LiLaHfTiO6 (F-43m): setting the lattice parameter a by way of the pressure

The question here is at which pressure the lattice parameter a of LiLaHfTiO6 (F-43m) reaches 7.91 Å, within 0.01 Å, and we answer it with PBE calculations in VASP. Now, runs can be done at 0, 2.5, 5 and 10 GPa, but not at any other setting.

We start at 0 GPa, which gives 7.98 Å. The value so far is too high, and since pressure usually shortens the lattice parameters, the next setting to try is 2.5 GPa, which gives 7.95 Å. The linear estimate from the last two runs is about 5.8 GPa. We take 5 GPa, as close as we can get, which gives 7.91 Å. This lands close enough to 7.91 Å, so we are done after three runs.